The aim is to find which of 13 crystals of space group C2/m has a formation energy of −2.2032 eV/atom, within 0.1000 eV/atom. The formation energy is calculated for one candidate at a time with AM05 in SIESTA 5.4.2. For every candidate, the mean atomic mass is known beforehand, as shown below.

| candidate | mean atomic mass (u) |
|---|---|
| AlInO3 | 37.96 |
| Hf5As5O2 | 108.25 |
| ScAlO3 | 23.99 |
| InAgSb2 | 116.55 |
| AgAsO2 | 53.70 |
| ZrNbN2 | 53.04 |
| Ag2Au3Sn | 154.23 |
| ZrMo5N6 | 54.58 |
| Na3Ag2Cl5 | 46.20 |
| Na3Li2Cl5 | 26.01 |
| KSrFe4As4 | 64.98 |
| LaTaO4 | 63.98 |
| TiTlPSe5 | 84.76 |

The choice was guided by earlier results for crystals of space group C2/m, among which those with a higher mean atomic mass mostly also have a higher formation energy. For the first candidate, KSrFe4As4, the result is −0.3813 eV/atom. The value lies above the target. The next candidate, ScAlO3, has a lower mean atomic mass of 23.99 u and gives −3.2696 eV/atom. From a straight line through the last two results, the target should lie at a mean atomic mass of about 39.12 u. AlInO3, at 37.96 u, is the nearest of those left and gives −2.1856 eV/atom. This is within the tolerance, and the search ended after three runs with this crystal.